## Search over strain along [111] under uniaxial stress for a wanted volume per atom of CdTe (zinc blende)

For CdTe (zinc blende), the strain along [111] under uniaxial stress was sought at which the volume per atom equalled 34.25 Å³ to within 0.01 Å³. The runs used r2SCAN+D3(BJ) in GPAW 26.7.0. Runs were possible only at the following settings: -1, -0.5, 0, +0.5 and +1 %.

The search began at 0 %, which gave 34.32 Å³. The current value was too high, and stretching a crystal usually gives it more volume. Accordingly, −1 % was chosen as the next setting. Its run gave 34.18 Å³. The last two runs, joined by a straight line, pointed to about −0.50 %. At −0.5 %, the closest available setting, the result was 34.25 Å³. This value was accepted as within the tolerance, which ended the search.

The runs are tabulated below in the order in which they were performed.

| strain (%) | volume per atom (Å³) |
|---|---|
| 0 | 34.32 |
| −1 | 34.18 |
| −0.5 | 34.25 |